The target is a substitution energy of -0.577 eV, within 0.100 eV. The candidates are 10 point defects in crystals that contain silicon. They are calculated one after the other with MACE-MPA-0+D3(BJ) in MACE 0.3.16.

Earlier calculations give the change in volume per atom for each candidate. The values are listed below.

```json
[
  {"candidate": "ZnAl2SiO6", "crystal structure": "P-3m1", "defect": "Ga-doped, cell of 40 atoms", "change in volume (%)": 0.149},
  {"candidate": "ScTaSi2O8", "crystal structure": "I-4m2", "defect": "In-doped, cell of 36 atoms", "change in volume (%)": 5.966},
  {"candidate": "CdCuAgSiTe4", "crystal structure": "I-4", "defect": "Ga-doped, cell of 40 atoms", "change in volume (%)": -0.952},
  {"candidate": "CdCuAgSiS4", "crystal structure": "I-4", "defect": "Sb-doped, cell of 32 atoms", "change in volume (%)": 1.139},
  {"candidate": "SiGe", "crystal structure": "R-3m", "defect": "As-doped, cell of 28 atoms", "change in volume (%)": 0.011},
  {"candidate": "Co8Si7Ge", "crystal structure": "R3", "defect": "Pt-doped, cell of 32 atoms", "change in volume (%)": 2.014},
  {"candidate": "Si2SnN4", "crystal structure": "Cc", "defect": "C-doped, cell of 28 atoms", "change in volume (%)": 0.803},
  {"candidate": "Mg4Si3SnN8", "crystal structure": "C2", "defect": "Ge-doped, cell of 32 atoms", "change in volume (%)": 1.584},
  {"candidate": "ZnSiN2", "crystal structure": "R3m", "defect": "Bi-doped, cell of 28 atoms", "change in volume (%)": 4.566},
  {"candidate": "Ti4Pt4SiGe3", "crystal structure": "Amm2", "defect": "Sc-doped, cell of 24 atoms", "change in volume (%)": 1.050}
]
```

For point defects in crystals that contain silicon, change in volume per atom and substitution energy mostly rise together in earlier results. A larger change in volume per atom thus points to a higher substitution energy. This rule is limited to point defects in crystals that contain silicon.

First comes Bi-doped ZnSiN2. The calculated substitution energy is 3.062 eV. Since the result is too high, the next choice is Sc-doped Ti4Pt4SiGe3, with a smaller change in volume per atom of 1.050 %. The calculation gives -0.630 eV. This is within the tolerance. The search is complete.